Among 10 crystals of space group R-3m, we look for one whose maximum zone-centre phonon frequency without LO shift is 416.4 cm⁻¹, to within 20.0 cm⁻¹. Each candidate is calculated separately with MACE-MPA-0, using MACE.

Below, the candidates are listed with their mean atomic mass, which we know beforehand.

| candidate | mean atomic mass (u) |
|---|---|
| Al2NiB6 | 19.7 |
| Au3Pt2 | 196.2 |
| NaLi7O4 | 11.3 |
| VPbO2 | 72.5 |
| Cd2AsI | 106.7 |
| SrMgS2 | 44.0 |
| Ta2V2WC5 | 70.8 |
| Sc4InN5 | 36.5 |
| ZnCdCu8O10 | 42.3 |
| ZrTaSi2 | 82.1 |

Among crystals of space group R-3m, a higher mean atomic mass has mostly gone together with a lower maximum zone-centre phonon frequency without LO shift in earlier results. This helps us decide which candidate to try next. The calculation for SrMgS2 comes first and gives 269.6 cm⁻¹. This is too low, so we turn to a crystal with a lower mean atomic mass: NaLi7O4, whose mean atomic mass is 11.3 u. It gives 792.5 cm⁻¹. The last two results give a linear estimate. The target should lie at a mean atomic mass of about 34.8 u. Among those left, Sc4InN5 is closest at 36.5 u. It yields 606.1 cm⁻¹. This is too high, so we turn to a crystal with a higher mean atomic mass: ZnCdCu8O10, whose mean atomic mass is 42.3 u. It gives 417.1 cm⁻¹. This is close enough to the target, so we have found the crystal in question.